## Selecting one of the crystals of space group R-3 by its band gap

The question here is which of 14 crystals of space group R-3 has a band gap of 3.68 eV, to within 0.20 eV. I calculated the band gap of the candidates one after another with PBE+D3(BJ), using GPAW. Before these calculations, I had relaxed all structures with PBE.

For all candidates the mean atomic mass is available beforehand. I list it in the following table.

```
candidate,mean atomic mass (u)
Cd4SiGeSn2O12,48.99
ZnSnO3,46.42
Al7CCl12,31.31
ZnGeO3,37.20
Al3GaO6,24.67
AlGaS3,38.58
ZnSiO3,28.29
LiSbO3,35.34
CsBiF6,56.98
AlGaSe3,66.72
LiBiO3,52.78
Ga7CCl12,46.27
Si5P6O25,20.17
AlGaO3,28.94
```

The choice of candidates was guided by earlier results for crystals of space group R-3, in which a higher mean atomic mass was mostly accompanied by a smaller band gap.

1. My first calculation was for Si5P6O25, giving 5.62 eV.
2. The value exceeds the target. I therefore chose a candidate with a higher mean atomic mass, namely ZnGeO3 (37.20 u), and obtained 2.01 eV.
3. A straight line through the last two results puts the target at a mean atomic mass of about 29.32 u. Of the remaining candidates, AlGaO3 comes closest, at 28.94 u, and it gave 3.76 eV.

This agrees with 3.68 eV within the tolerance, so no further candidates needed to be examined.